We want the pressure at which MoB (I4_1/amd) has a lattice parameter c of 16.866 Å, give or take 0.005 Å. I used r2SCAN in the unnamed plane-wave code to find it. Any run would have to use one of 0, 2, 4 and 6 GPa.

At 0 GPa, the first result is 16.968 Å. Right now the value is too high. Since pressure usually shortens the lattice parameters, I moved to 2 GPa. The value there is 16.933 Å. A linear estimate through the last two runs points to about 5.8 GPa. 6 GPa is the nearest setting available, and it gives 16.866 Å. This hits the target: 6 GPa gives 16.866 Å.